### Screening films that contain zinc by density of states near the Fermi level

Among 11 films that contain zinc I want to find one with a density of states near the Fermi level of 0.72 states/eV per atom, within 0.03 states/eV per atom. The density of states near the Fermi level is computed with LDA in SIESTA for one candidate after another. For each candidate the mean nearest-neighbour distance is already available from earlier calculations. I list them here.

```
candidate        crystal structure                     film  mean nearest-neighbour distance (Å)
ZnSnSb2(11-20)                 R3m                    6.7 Å                                2.686
HfTiZn(001)                      –  11 Å, Hf at the surface                                2.721
ZnCdPt2(110)                P4/mmm                    6.1 Å                                2.616
ZnAuPd2(101)                     –   9 Å, Au at the surface                                2.541
Hf4ZnSn(010)                  C2/m                    3.6 Å                                2.794
Zn3Cu3Si2(100)                   –   7 Å, Zn at the surface                                2.473
Li2ZnGe(110)                 F-43m                    8.6 Å                                2.518
ZnSiSb2(11-20)                P3m1                    6.5 Å                                2.547
Zn2GaNi4Pb(110)                  –   8 Å, Pb at the surface                                2.418
ZnHgPd2(101)                     –   9 Å, Hg at the surface                                2.562
ZnSnN2(11-20)                P-6m2                    3.6 Å                                2.030
```

Earlier results tell me that, for films that contain zinc, the density of states near the Fermi level mostly follows the mean nearest-neighbour distance. This guides which candidate I try next.

My first choice is HfTiZn(001), with a result of 0.94 states/eV per atom.

The result is too high. The next candidate should have a smaller mean nearest-neighbour distance, so I take ZnCdPt2(110), with 2.616 Å, and obtain 0.28 states/eV per atom.

A linear estimate from the last two runs gives a mean nearest-neighbour distance of about 2.686 Å. The closest candidate still available is ZnSnSb2(11-20), at 2.686 Å, and it comes out at 0.52 states/eV per atom.

After three runs, I have to stop the search here. From the results so far and the rule that guided it, the crystal I want should have a mean nearest-neighbour distance between 2.686 Å and 2.721 Å, but none of the candidates I have not yet tried falls in that range. The closest I came was ZnSnSb2(11-20), with 0.52 states/eV per atom.